The aim is to find which of 10 crystals that contain sulfur has a minimum direct gap of 0.817 eV, within 0.100 eV. The minimum direct gap is calculated for one candidate at a time with HSE06@PBE in GPAW. Structural relaxation had been carried out beforehand with PBEsol. The table lists the mean atomic mass of the candidates, which is already available.

| candidate | mean atomic mass (u) |
|---|---|
| CsYS2 (R-3m) | 71.48 |
| ZnGa2S4 (I-4) | 47.58 |
| Mg3Hg5SeS7 (P3m1) | 86.20 |
| K6ZnS4 (P6_3mc) | 38.93 |
| Pb3Te2S (I4/mmm) | 151.48 |
| MgZr2PbS6 (Pmm2) | 60.63 |
| Zn6Cd2SeS7 (P3m1) | 57.53 |
| Na3AsS4 (P-43m) | 34.02 |
| MgZn2Se2S (I-4m2) | 57.51 |
| InPS4 (I-4) | 45.67 |

The choice was guided by earlier results for crystals that contain sulfur, in which a higher mean atomic mass mostly comes with a smaller minimum direct gap. Starting with K6ZnS4, the calculated minimum direct gap is 3.049 eV. The value is above the target, and CsYS2, with a higher mean atomic mass of 71.48 u, is tried next. It gives 3.690 eV. For CsYS2, the result moved away from the target despite the rule of thumb. This indicates that mean atomic mass alone is not decisive. Since the value is too high, the next candidate should have a higher mean atomic mass. Pb3Te2S (151.48 u) is chosen and gives 0.448 eV. The value is below the target, and Mg3Hg5SeS7, with a lower mean atomic mass of 86.20 u, is tried next. It gives 0.819 eV. With this result the search is complete: this crystal is the one required.